Finding the biaxial strain in the (0001) plane that gives AlInO3 (R3c) a desired density

For AlInO3 (R3c), the biaxial strain in the (0001) plane is sought at which its density comes to 6.06 g/cm³, within 0.02 g/cm³, by means of MACE-MPA-0 calculations performed with MACE 0.3.16. Calculations are available only at -2, -1, 0, +1 and +2 %, so the answer can be given only in terms of these settings.

The search begins at 0 %, where the calculation yields 5.97 g/cm³. The present value is too low. Given that stretching a crystal usually lowers its density, the appropriate step is towards −2 %, and the run at that setting returned 6.13 g/cm³. A linear estimate from the two latest runs gives about −1.1 % for the target, and the nearest available setting, −1 %, produces 6.05 g/cm³. This lies within the tolerance of the target, and the search therefore ends here.

The table below summarises these runs, each listed in its place in the sequence of the work.

```
strain (%)	density (g/cm³)
0	5.97
-2	6.13
-1	6.05
```